Search over biaxial strain in the (001) plane for a target mean nearest-neighbour distance in ZrCo2 (cubic Laves)

We looked for the biaxial strain in the (001) plane at which ZrCo2 (cubic Laves) has a mean nearest-neighbour distance of 2.533 Å, to within 0.001 Å, using PBEsol in VASP 6.6.1. Calculations could be set up at 0, +0.5, +1 and +1.5 % and at no other settings.

A first run was made at 0 % and gave 2.542 Å. After the first run at the end of the range gave too high a value, the only settings left were on one side of it. We ran +0.5 % next. The result was 2.539 Å.

The last two runs, joined by a straight line, pointed to about +1.50 %. The next run was at +1.5 %, the nearest available setting, and gave 2.533 Å. This was close enough to 2.533 Å, which ended the search after three runs.

Below, the runs described so far are listed in the order they were carried out.

| strain (%) | mean nearest-neighbour distance (Å) |
|---|---|
| 0 | 2.542 |
| 0.5 | 2.539 |
| 1.5 | 2.533 |